Adjustment of biaxial strain in the (0001) plane to meet a mean nearest-neighbour distance specification for WS2 (P6_3/mmc)

This memo reports a search for the biaxial strain in the (0001) plane at which WS2 (P6_3/mmc) has a mean nearest-neighbour distance of 2.449 Å, to within 0.002 Å. All runs use optB88-vdW in SIESTA. Runs are available only at -1.5, 0, +1.5 and +3 %.

The first run, at 0 %, gives 2.433 Å. So far the value is too low, and stretching a crystal usually moves its atoms apart. On that basis +1.5 % is next. Outcome: 2.444 Å.

The trend is right but the step was too small, so +3 % was tried next, giving 2.456 Å. Since the results for +1.5 % and +3 % enclose the target of 2.449 Å and both lie outside the tolerance, no available setting works. Of the two, +1.5 % is closer, giving 2.444 Å. A straight line between them meets the target near +2.1 %.

The table below gives every run from this memo, in order of execution.

```
strain (%)  mean nearest-neighbour distance (Å)
0                                         2.433
1.5                                       2.444
3                                         2.456
```